## Choosing the biaxial strain in the (0001) plane at which Sc4InN5 (R-3m) attains a required band gap

At which biaxial strain in the (0001) plane does the band gap of Sc4InN5 (R-3m) reach 0.272 eV, to within 0.010 eV? Calculations with PBE in Quantum ESPRESSO are used to find out. Only the settings -3, -2, -1 and 0 % are available for calculation.

Starting at 0 %, we obtain 0.505 eV.

With the first setting already at the limit of the range and its result too high, every remaining candidate lies on one side. Next in line is -2 %, with a result of 0.361 eV.

A linear estimate from the last two runs puts the target at roughly -3.2 %. We therefore run at -3 %, the closest available setting, and obtain 0.279 eV.

The value lies inside the tolerance, so the search finishes with three runs.